### Determination of the pressure that yields a prescribed density in ZrAg2WS4 (P3m1)

Calculations with PBE+D3(BJ) in GPAW are used to find the pressure for which ZrAg2WS4 (P3m1) attains a density of 7.123 g/cm³, to within 0.006 g/cm³. The settings considered here are restricted to 0, 0.5, 1 and 1.5 GPa.

A first calculation at 0 GPa gives 7.082 g/cm³. It is known that pressure raises the density. With the current value too low, the calculation was therefore repeated at 0.5 GPa, which yielded 7.124 g/cm³. The result is therefore sufficiently close to the target of 7.123 g/cm³, and no further runs were needed. By interpolation between the runs, the target of exactly 7.123 g/cm³ is placed at about 0.488 GPa.